Search among crystals that contain scandium for a crystal with the wanted volume per atom

Which of 12 crystals that contain scandium has a volume per atom of 31.6 Å³, within 0.8 Å³? We calculate the volume per atom for one candidate at a time with PBE in the unnamed code. The table below lists the known mean atomic mass for every candidate.

```
candidate  structure  mean atomic mass (u)
Sc3BN2          P6mm                    29
ScSb2N3       P4/mmm                    55
K3ScSi        P6/mmm                    38
KSc3Si4        Im-3m                    36
Sc2Ga5As      P4/nmm                    64
ScAl3F         P-6m2                    29
ScAlN2      I4_1/amd                    25
ScSbSe3       P6/mmm                    81
CaScB2          P4mm                    27
ScPtC2N2        R-3m                    49
ScTi2O2     P6_3/mmc                    35
ScZr4O         F-43m                    71
```

For crystals that contain scandium, earlier results indicate that the mean atomic mass and the volume per atom mostly rise together. The search therefore picks candidates by their mean atomic mass.

First, we calculate ScAl3F and obtain 30.4 Å³. The result lies below the target. We move to a higher mean atomic mass and take ScTi2O2 (35 u), which yields 11.9 Å³. With ScTi2O2, the result moves the wrong way despite the rule of thumb. Other factors besides the mean atomic mass matter, and the search goes on. To bring the result up toward the target, we choose a higher mean atomic mass: Sc2Ga5As with 64 u, giving 18.4 Å³. Since the value is too low, the next choice is ScSbSe3, with a higher mean atomic mass of 81 u. The calculation returns 31.7 Å³. This crystal is the one the search looks for, so the search ends here.